The minimum direct gap of MgO (wurtzite) as a function of thickness of a film with (10-10) faces

At what thickness of a film with (10-10) faces would the minimum direct gap of MgO (wurtzite) reach 3.032 eV, within 0.007 eV? Calculations with PBEsol in SIESTA were used to find out. Only a fixed set of settings was available for the simulations: 5.7, 8.6, 11.4 and 14.3 Å.

The search began at 14.3 Å, which gave 3.004 eV.

The first run had used the setting at one end of the range, and its value came out too low. That left only settings on one side, so the next run used 8.6 Å, which gave 3.035 eV. With that, the target of 3.032 eV was met, and the search stopped.